Which of 8 crystals of space group R3 has a minimum direct gap of 1.41 eV, within 0.20 eV, is examined here with G0W0@r2SCAN in VASP 6.6.1, the minimum direct gap being calculated for one candidate at a time. The calculations were carried out on structures that had already been relaxed with r2SCAN. Each candidate's mean atomic mass, already known, is given in the table below.

| candidate | mean atomic mass (u) |
|---|---|
| AlIn6Sb7 | 112.0 |
| GaIn6P7 | 69.7 |
| TaNbH2O6 | 37.2 |
| Na2TaNbO6 | 41.6 |
| In6BSb7 | 110.9 |
| GaIn6As7 | 91.6 |
| TaNbAg2O6 | 58.6 |
| Li2TaNbO6 | 38.4 |

The choice of candidates was guided by earlier results for crystals of space group R3, according to which those with a higher mean atomic mass mostly show a smaller minimum direct gap. The first candidate is Li2TaNbO6, for which a minimum direct gap of 5.33 eV is obtained. This result is too high, so a crystal with a higher mean atomic mass is taken next: GaIn6As7, with a mean atomic mass of 91.6 u. It gives 0.38 eV. The value is too low, and GaIn6P7, having a lower mean atomic mass of 69.7 u, is therefore examined. It gives 1.48 eV. The candidate meeting the target is GaIn6P7, with 1.48 eV.